**Selecting one of the films with (100) faces by its ionisation energy**

Goal: among 15 films with (100) faces, find one with an ionisation energy of 4.732 eV within 0.100 eV. The ionisation energy is computed with PW91 in VASP 6.6.1 for one candidate after another. Before these calculations, all structures had been relaxed with PBE.

The table below lists the band gap of each candidate from earlier calculations.

| candidate | crystal structure | film | band gap (eV) |
|---|---|---|---|
| Si3GeC2(100) | C2 | 10.2 Å | 0.2 |
| BiSbSe3(100) | Pnma | 17.4 Å | 0.9 |
| In3Cu5O4(100) | P2 | 4.5 Å | 0.5 |
| ScSnSe2I(100) | I-4m2 | 9.0 Å | 1.4 |
| Na3HF2(100) | C2/m | 10.0 Å | 3.5 |
| SiGeO4(100) | Cmmm | 6.1 Å | 3.1 |
| SiGe5(100) | Imm2 | 8.1 Å, H-capped | 1.0 |
| LaAlO3(100) | I4/mcm | 10.8 Å | 3.8 |
| CdSO4(100) | Pmn2_1 | 6.6 Å | 2.9 |
| Cs2Se3(100) | Cmc2_1 | 8.1 Å | 1.1 |
| LaTi2TaO8(100) | I-4m2 | 10.6 Å | 2.7 |
| Ga2O3(100) | C2/m | 6.1 Å | 2.0 |
| HfO2(100) | Pca2_1 | 7.9 Å | 4.1 |
| Pb3SeS2(100) | C2/m | 19.3 Å | 0.4 |
| MgSiN2(100) | Pna2_1 | 5.3 Å | 2.3 |

Among films with (100) faces, a larger band gap has mostly gone with a higher ionisation energy in earlier results, so I chose the next candidate on that basis.

I began with ScSnSe2I(100). Its ionisation energy comes out as 5.708 eV.

Above the target, so next comes In3Cu5O4(100), whose band gap is smaller at 0.5 eV. It gives 4.324 eV.

A straight line through the last two points gives a target band gap of roughly 0.8 eV. Among those left, BiSbSe3(100) is closest at 0.9 eV, and its result is 5.376 eV.

I stopped the search at this point. According to the results so far and the rule that guided the selection, a suitable crystal would need a band gap between 0.5 eV and 0.9 eV. No remaining candidate on my list meets that condition. The nearest I reached was 4.324 eV, for In3Cu5O4(100), over three runs in total.